### Finding the shear strain between [110] and [001] that gives NiPt3 (Cu3Au type) the wanted maximum zone-centre phonon frequency without LO shift

We want the shear strain between [110] and [001] at which NiPt3 (Cu3Au type) has a maximum zone-centre phonon frequency without LO shift of 219.5 cm⁻¹, within 0.6 cm⁻¹. The calculations for this are done with PBEsol in the unnamed plane-wave code. We can only run the calculations at the following settings: 0, +2.25, +4.5 and +6.75 %. Values in between are not available.

Our first run is at +6.75 %. It gives 226.1 cm⁻¹. Here is what we know so far: the first run used the end of the range, and its value is too high. The remaining settings all lie on one side of it. Trying +4.5 % next, we get 219.6 cm⁻¹. That is close enough to the target of 219.5 cm⁻¹, so the search stops here after two runs.